Locating a desired value of effective hole mass among crystals that contain zinc

Which of 9 crystals that contain zinc comes to an effective hole mass of 0.50 mₑ, within 0.08 mₑ, was determined through successive PBE calculations in VASP 6.6.1, one candidate per run. The table below lists the candidates together with their band gap, taken from earlier calculations.

| candidate | structure | band gap (eV) |
|---|---|---|
| MgZn4O5 | R3m | 0.926 |
| MgZnO2 | P-4m2 | 1.889 |
| ZnIn2Se4 | I-42m | 0.827 |
| HfZn2GeO6 | R3 | 2.827 |
| MgZn3Te4 | Pmm2 | 1.280 |
| Zn2HgS3 | P6_3mc | 0.641 |
| MgZn3Si4N8 | R-3m | 2.203 |
| Zn4HgTe5 | Imm2 | 0.529 |
| HfZnCdGeO6 | R3 | 2.311 |

For crystals that contain zinc, earlier calculations indicate that the effective hole mass is mostly larger where the band gap is larger. The search made use of this.

The search begins with MgZnO2, which gives 0.80 mₑ.

The result lies above the target, and the search moves to a smaller band gap. For MgZn4O5 (0.926 eV) the calculation yields 0.55 mₑ.

This crystal is therefore the one that was sought, and the search ended there.